Using Quantum ESPRESSO at the PBEsol level, I search for the strain along [010] under uniaxial stress that brings the mean nearest-neighbour distance of Si3Ge3SnC (Amm2) to 2.2337 Å, with a tolerance of 0.0006 Å. For this question I was limited to -2, -1, 0, +1 and +2 %.

I start at -2 % and obtain 2.2216 Å.
At this point my result was too low. It is known that stretching a crystal usually moves its atoms apart, so the next setting I chose was -1 %, and it yielded 2.2244 Å.
Following a straight line through the last two runs, the target should lie near +2.3 %. The nearest available setting, +2 %, gives 2.2340 Å.
The result agrees with 2.2337 Å within the tolerance, which concluded the search. In total I made three runs.